### Finding the strain along [0001] under uniaxial stress that gives BN (wurtzite) a target density

Task: find the strain along [0001] under uniaxial stress at which the density of BN (wurtzite) reaches 3.466 g/cm³, within 0.005 g/cm³. Each run calculates the density with r2SCAN in GPAW 26.7.0. Calculations can be run at 0, +1.2, +2.4 and +3.6 % and at no other settings.

The search starts at 0 % with a result of 3.500 g/cm³. It is known that stretching a crystal usually lowers its density. As the value so far is too high, +2.4 % is chosen next and yields 3.426 g/cm³.

A straight line through the last two runs reaches the target at about +1.1 %. The nearest available setting, +1.2 %, gives 3.463 g/cm³. This is within the tolerance, so the search ends.

For reference, the runs described above are listed below in the order they were carried out.

```
strain (%)  density (g/cm³)
0                     3.500
2.4                   3.426
1.2                   3.463
```